At what pressure does the lattice parameter c of Pb5Te4S (I4/mmm) come to 31.235 Å, within 0.050 Å? This is settled by calculations with UPET using PET-MAD-S 1.6. Only the settings 0, 1.5, 3 and 4.5 GPa are accessible to the calculations, which restricts the comparison to these points.

Starting at 1.5 GPa, one obtains 31.793 Å. The result so far was too high, and since pressure usually shortens the lattice parameters, the next run used 3 GPa, which gave 31.480 Å. A straight line through the last two runs reaches the target at about 4.2 GPa, and the nearest available setting, 4.5 GPa, gives 31.207 Å. As this result falls within the tolerance around the target of 31.235 Å, the search stopped at this point.